Using r2SCAN in VASP 6.6.1, we look for the biaxial strain in the (11-20) plane at which the mean nearest-neighbour distance of AlP (NiAs type) comes to 2.5003 Å, with a tolerance of 0.0020 Å. For this question, the available settings are -2.25, -1.5, -0.75 and 0 %, and we cannot compute any values in between.

The search starts at 0 %, where the result is 2.5164 Å. So far the result is too high. We know that stretching a crystal usually moves its atoms apart. This points to -0.75 %, which yields 2.4999 Å. The search stops here, with two runs in total, because this value matches 2.5003 Å closely enough. An interpolation between the runs gives about -0.732 % as the setting for exactly 2.5003 Å.